For CdSe (zinc blende), a band gap of 2.095 eV is wanted, within 0.100 eV. The share of Cd replaced by Mg that gives it is found from optB88-vdW calculations in VASP 6.6.1. For the structures, an earlier relaxation with HSE06 was used. No settings other than 0, 33.3, 50, 83.3 and 100 % can be used for the runs.

At 50 %, a first value of 1.420 eV is obtained.

This result is too low. To find the direction, a second run is needed. At 83.3 %, it gives 2.150 eV. The tolerance is met, so no further runs are needed.